Of 13 crystals that contain indium, one is sought whose maximum zone-centre phonon frequency without LO shift comes to 609.8 cm⁻¹, within 10.0 cm⁻¹. Each candidate is calculated in turn with MACE-MPA-0 in MACE 0.3.16. The table gives the bulk modulus of the candidates, known from earlier calculations.

\begin{tabular}{lrr}
\hline
candidate & structure & bulk modulus (GPa) \\
\hline
In5CuO8 & F-43m & 110.24 \\
In3SbAsP & Cm & 50.43 \\
Y3In2N5 & R-3m & 145.79 \\
In6SbAs4P & R3 & 51.02 \\
YInCu2O4 & C2/m & 113.18 \\
Ga5InP6 & Cm & 78.01 \\
In4SbP2N & R3m & 61.48 \\
Sc4GaInN6 & Pm & 185.04 \\
Al2GaIn3Sb6 & P-4m2 & 45.59 \\
YAlIn2N4 & I-4 & 124.91 \\
AlIn3SbP3 & R3m & 64.46 \\
In2CdGeP4 & I-42m & 66.59 \\
In2Ag3Sn & P4/mmm & 54.01 \\
\hline
\end{tabular}

For crystals that contain indium, earlier results link a higher bulk modulus to a higher maximum zone-centre phonon frequency without LO shift in most cases. The choice of the next candidate follows this trend.

1. Starting with In3SbAsP, the result is 298.6 cm⁻¹.
2. Too low, so the search moves to a higher bulk modulus. The choice is YAlIn2N4, with 124.91 GPa, which gives 610.2 cm⁻¹.

The result lies within the tolerance, so this crystal is the one sought. The search took two runs.